The aim was to find the biaxial strain in the (001) plane at which the electronic permittivity of HfTiO4 (I-4m2) came to 5.38, within 0.01. The runs used PBEsol in VASP 6.6.1. Only a fixed set of settings was available for the simulations: -2.4, -1.2, 0, +1.2 and +2.4 %.

The first run, at -2.4 %, gave 5.34. The first run had used the setting at one end of the range, and its value came out too low. That left only settings on one side, so the next run used -1.2 %, which gave 5.38. The value was within the tolerance of the target, which ended the search after two runs.